Find one of 11 crystals of space group I-42m whose maximum zone-centre phonon frequency without LO shift is 406.63 cm⁻¹, within 30.00 cm⁻¹. You compute the candidates one after another using PBEsol in VASP.

Previous calculations supply the volume per atom of all candidates, listed below.

| candidate | volume per atom (Å³) |
|---|---|
| Mg2AlAgSe4 | 25.1 |
| HfZnGa2N4 | 12.3 |
| Cu2HgSiSe4 | 22.1 |
| Zn2GaAgSe4 | 23.3 |
| ZrHf2SnO8 | 11.1 |
| Rb3TaO8 | 16.5 |
| AlGa2InAs4 | 24.0 |
| Be2InCuS4 | 17.3 |
| Na3NbO8 | 12.4 |
| Al2GaInP4 | 21.5 |
| InCd2CuSe4 | 26.2 |

We pick candidates with a simple rule that holds for crystals of space group I-42m: a larger volume per atom usually comes with a lower maximum zone-centre phonon frequency without LO shift.

You start with Be2InCuS4, which gives 549.47 cm⁻¹. The result lies above the target. You move to a larger volume per atom and pick Cu2HgSiSe4 (22.1 Å³), which yields 399.67 cm⁻¹. That matches the target of 406.63 cm⁻¹, and the search ends after two runs.